This section looks for a maximum zone-centre phonon frequency without LO shift of 331.5 cm⁻¹, within 10.0 cm⁻¹, among 10 crystals of space group I4/mmm. We compute the maximum zone-centre phonon frequency without LO shift of each candidate separately, with PBE in GPAW. Earlier calculations give the mean nearest-neighbour distance of each candidate. The table lists these values.

| candidate | mean nearest-neighbour distance (Å) |
|---|---|
| LaPd2Si2 | 2.63 |
| AlGa3 | 2.95 |
| Na4AsBr | 3.07 |
| TaAl2Cu | 2.70 |
| Nb2Mo | 2.78 |
| Cr2Al | 2.46 |
| Ga3SbS4 | 2.71 |
| NbSi2 | 2.69 |
| LaC2 | 1.74 |
| SrSi2 | 2.51 |

Among crystals of space group I4/mmm, earlier results link a larger mean nearest-neighbour distance to a lower maximum zone-centre phonon frequency without LO shift in most cases. This guides the search.

For LaC2, the first candidate, the maximum zone-centre phonon frequency without LO shift is 1651.2 cm⁻¹. This is too high. So a crystal with a larger mean nearest-neighbour distance is next: Nb2Mo, with a mean nearest-neighbour distance of 2.78 Å. It gives 217.8 cm⁻¹. The last two results define a straight line. It meets the target at a mean nearest-neighbour distance of about 2.70 Å. TaAl2Cu, at 2.70 Å, is nearest among those left. It yields 334.5 cm⁻¹. This meets the target of 331.5 cm⁻¹, so the search ends here.